## Zn2SiGeN4 (P2_1): share of Zn replaced by Mg needed for a given lattice parameter a

Target: a lattice parameter a of 5.3491 Å (within 0.0010 Å) for Zn2SiGeN4 (P2_1). The share of Zn replaced by Mg is varied and each setting is calculated with r2SCAN in VASP 6.6.1. The answer is limited to the computed settings, which are 0, 25, 50, 75 and 100 %.

A first calculation at 75 % yields 5.3691 Å. The value lies above the target, and a probe at 100 % follows to find the direction. It returns 5.3863 Å. The last two results, joined by a straight line, point to about 46 %. At 50 %, the nearest setting, the result is 5.3628 Å. A linear estimate through the last two points gives about 21 %, so the next run is at 25 %. It yields 5.3491 Å. This value is close enough to 5.3491 Å, so no further runs are needed. Total: four runs.